### The pressure at which Ga4Cl7 (R-3m) reaches a chosen band gap

At which pressure does the band gap of Ga4Cl7 (R-3m) come to 3.20 eV, within 0.02 eV? This is determined here with r2SCAN calculations carried out in VASP 6.6.1. The calculations are possible at the settings 0, 2, 4 and 6 GPa and at no others.

Starting at 0 GPa, the calculation returns 3.40 eV.

The search began at one of the two extreme settings, and the value obtained there was too high. This leaves only the settings on a single side as options, and 4 GPa was run next. It gave 3.25 eV.

A straight line through the last two results reaches the target at about 5.3 GPa. The nearest available setting is 6 GPa, which gives 3.14 eV.

Since the target of 3.20 eV falls between the results for 4 GPa and 6 GPa, and these are neighbouring settings, no setting in between is available to try. Neither result is within the tolerance, so the search stops here. The better of the two is 4 GPa, with 3.25 eV, and interpolating linearly gives about 4.9 GPa as the point where the target would be met.